Calculations with r2SCAN in the unnamed plane-wave code were used to find the biaxial strain in the (001) plane that brings the in-plane stress of Ta6NbC7 (Immm) to −3.77 GPa within 0.70 GPa. Calculations are available only at -1, -0.5, +0.5 and +1 %.

The first run, at +1 %, gives 6.90 GPa. The value obtained so far is too high, and more stretching needs more tensile stress. The search therefore moved to +0.5 %, where the result is 3.52 GPa. The last two results, connected by a straight line, meet the target at about −0.58 %. At −0.5 %, the closest available setting, the result is −3.65 GPa. The deviation from the target of −3.77 GPa is within the tolerance, and the search ends after three runs.

The complete set of runs, in the order performed, is given in the following table.

```json
[
  {"strain (%)": 1, "in-plane stress (GPa)": 6.90},
  {"strain (%)": 0.5, "in-plane stress (GPa)": 3.52},
  {"strain (%)": -0.5, "in-plane stress (GPa)": -3.65}
]
```